**Screening crystals that contain aluminium for a given band gap**

The aim is to find, among 10 crystals that contain aluminium, one with a band gap of 2.13 eV to within 0.04 eV. Each candidate is calculated in turn with PBEsol in GPAW. Structures used here come from earlier relaxations with HSE06. The mean atomic masses of the candidates, known in advance, are:

<table>
<tr><th>candidate</th><th>mean atomic mass (u)</th></tr>
<tr><td>AlCuTe2 (P-4m2)</td><td>86.4</td></tr>
<tr><td>AlCuTe2 (Pmn2_1)</td><td>86.4</td></tr>
<tr><td>AlB2SbAs2 (P3m1)</td><td>53.4</td></tr>
<tr><td>Al3BP4 (Amm2)</td><td>27.0</td></tr>
<tr><td>Al3InP4 (Amm2)</td><td>40.0</td></tr>
<tr><td>AlAgSe2 (I-42d)</td><td>73.2</td></tr>
<tr><td>AlB2SbP2 (P3m1)</td><td>38.7</td></tr>
<tr><td>NbAlO4 (P2_12_12)</td><td>30.6</td></tr>
<tr><td>Al3GaP4 (Amm2)</td><td>34.3</td></tr>
<tr><td>Al4GaAsP4 (Cm)</td><td>37.6</td></tr>
</table>

For crystals that contain aluminium, earlier results link a higher mean atomic mass to a smaller band gap in most cases. Candidates are picked with this in mind.

The first result, for AlCuTe2 (P-4m2), is 0.62 eV. The result falls short of the target. We move to a lower mean atomic mass and take NbAlO4 (30.6 u), which yields 2.12 eV. The result is close enough to 2.13 eV, and this crystal completes the search.